### Searching among crystals that contain silicon for a given transverse speed of sound

Which of 10 crystals that contain silicon has a transverse speed of sound of 3.890 km/s, within 0.070 km/s? We calculate the transverse speed of sound for one candidate at a time, using PET-OMat-S in UPET. The table below gives the mean atomic mass of each candidate, which is known in advance.

| candidate | structure | mean atomic mass (u) |
|---|---|---|
| Ca4SiGe7 | R3m | 58.1 |
| MgSiAs2 | P3m1 | 50.6 |
| NbSiP | P4/nmm | 50.7 |
| Si3Sn3N8 | Pm | 39.5 |
| CaSi6 | Cmcm | 29.8 |
| Si5Ge4Sn3 | P31m | 65.6 |
| CdCuAgSiTe4 | I-4 | 102.8 |
| SiSn | I2_12_12_1 | 73.4 |
| CoPdSi2 | P4mm | 55.4 |
| Hf2TaSi2 | P4/mbm | 118.8 |

We can make use of earlier results for crystals that contain silicon. In those, the mean atomic mass and the transverse speed of sound mostly move in opposite directions, so a higher mean atomic mass points to a lower transverse speed of sound. The first candidate is Ca4SiGe7, which gives 3.097 km/s. The result falls short of the target. So we look for a lower mean atomic mass and take CaSi6, with 29.8 u. Its result is 3.930 km/s. This crystal meets the target of 3.890 km/s. The search took two runs.